**Search among films that contain magnesium for a wanted band gap**

We searched 15 films that contain magnesium for one with a band gap of 4.74 eV, within 0.20 eV, calculating the band gap of each candidate in turn with PBE in GPAW.

For each candidate, the mean nearest-neighbour distance was available from previous calculations. These values are listed here.

\begin{tabular}{lrrr}
\hline
candidate & crystal structure & film & mean nearest-neighbour distance (Å) \\
\hline
CaMgF4(010) & Cmmm & 7.1 Å & 2.063 \\
Mg2Ge(111) & antifluorite & 7.4 Å & 2.738 \\
Mg4Hg2Sn3(111) & – & 12 Å, Hg at the surface & 2.876 \\
MgZn3Cd2(11-20) & – & 9 Å, Mg at the surface & 2.718 \\
MgScAg(100) & – & 7 Å, Mg at the surface & 2.912 \\
MgTi2O5(001) & Cmcm & 15.2 Å & 1.871 \\
MgAl2Cu(001) & Cmcm & 10.7 Å & 2.551 \\
MgZnF4(100) & P-42\_1m & 4.7 Å & 1.954 \\
LaMgAlAu(110) & F-43m & 10.2 Å & 2.943 \\
MgC2(001) & I4/mmm & 11.3 Å & 1.572 \\
MgZn(001) & C2/m & 4.6 Å & 2.779 \\
Mg6SiGeSn(100) & Imm2 & 4.6 Å & 2.721 \\
MgS(001) & rock salt & 13.1 Å & 2.572 \\
MgMnS2(010) & Cm & 5.5 Å & 2.399 \\
MgZnCdO3(001) & – & 9 Å, Cd at the surface & 2.126 \\
\hline
\end{tabular}

We used a trend seen in earlier results for films that contain magnesium: a larger mean nearest-neighbour distance mostly went with a smaller band gap. First, Mg6SiGeSn(100) was calculated, giving a band gap of 0.49 eV. Since the value was too low, the next candidate had a smaller mean nearest-neighbour distance. This was MgZnF4(100), with a mean nearest-neighbour distance of 1.954 Å, and it gave 4.72 eV. That result matched 4.74 eV within the tolerance, so the search stopped after two runs.